Volume per atom of Rh (hcp) as a function of pressure: locating a target value

For Rh (hcp), the pressure is sought at which the volume per atom equals 13.61 Å³ within 0.01 Å³. The search uses PBEsol as implemented in CP2K. Calculations can be run only at the following settings: 0, 1.5, 3, 4.5 and 6 GPa.

Run one is made at 0 GPa and gives 13.74 Å³. It is known that pressure lowers the volume per atom. With the present value too high, the search therefore moves to 3 GPa, which returns 13.61 Å³. That lies within tolerance of the target of 13.61 Å³, and the search stops after two runs.